Among 12 crystals of space group Cm, I searched for one with an effective electron mass of 1.034 mₑ, within 0.040 mₑ. The calculations used PBEsol in Quantum ESPRESSO 7.5, one candidate per run.

Earlier calculations give the band gap of each candidate. Here they are:

```
candidate	band gap (eV)
Ba3HfTi2O9	2.215
MgGa2In2CdO8	1.340
Cd6TeS5	0.369
GaIn2B3N6	1.430
MgMnTe2	1.290
GaIn4AsP4	0.385
Li3TaNb2O9	2.737
Al2GaIn3As3P3	0.917
LaY3O6	4.012
YSc2InO6	3.234
Ga5As3P2	0.922
Sc2AlN3	1.282
```

Earlier results for crystals of space group Cm show that those with a larger band gap mostly have a larger effective electron mass. I used that to choose among the candidates.

GaIn2B3N6 came first. Its effective electron mass is 0.332 mₑ. The value is too low. Next came YSc2InO6, with a larger band gap of 3.234 eV. That gives 0.532 mₑ. That is too low. So the next candidate has a larger band gap: LaY3O6, at 4.012 eV. It gives 1.037 mₑ. This is the one. The search among the crystals stops here.